Calculations with PET-OMAD-S in UPET 0.3.1 are used to determine the pressure at which the mean nearest-neighbour distance of Li2GaAu (F-43m) equals 2.5267 Å, within 0.0070 Å. The settings at which a calculation may be performed are restricted to 0, 5, 10 and 15 GPa.

A starting value of 2.6571 Å is obtained at 0 GPa. The next setting is fixed by the observation that pressure usually brings the atoms closer together. As the present value is too high, the run is made at 10 GPa. It gives 2.5582 Å. Drawing a straight line through the two most recent results places the target at about 13.2 GPa. The calculation is carried out at 15 GPa, the setting closest to this, giving 2.5237 Å. The result agrees with the target within the tolerance, so the search is stopped after three runs.